**Finding the strain along [1-100] under uniaxial stress that gives Al2GaInO6 (R3) a target band gap**

Using PBE in VASP, I searched for the strain along [1-100] under uniaxial stress that gives Al2GaInO6 (R3) a band gap of 2.826 eV, within 0.010 eV. My calculations cover 0, +1.5, +3 and +4.5 % and nothing else.

The run at 0 % comes first and gives 2.986 eV. At the extreme setting used first, the computed value is too high. The remaining settings lie on a single side, and +3 % is taken next. It gives 2.832 eV. With this, the search is done. The result is within the tolerance, and it took two runs.